For SiGeN2O (Cm), we seek the strain along [100] under uniaxial stress that brings the volume per atom to 12.86 Å³, allowing a deviation of 0.02 Å³. The values come from VASP 6.6.1 calculations with PBE. Calculations are available at -3, -2, -1 and 0 % and at no other settings.

The search opens with a run at 0 %, which gives 13.09 Å³.
With the current result too high, the next step follows from the fact that stretching a crystal usually gives it more volume. That step is -2 %, and its value is 12.91 Å³.
Fitting a straight line to the last two runs gives an estimate of about -2.6 % for the target. With -3 % as the nearest available setting, the result is 12.82 Å³.
For the target of 12.86 Å³, the search ends without a match. The adjacent settings -3 % and -2 % fall on either side of it, neither within the tolerance. Closest is -3 %, at 12.82 Å³, and a straight line between the two results meets the target near -2.6 %.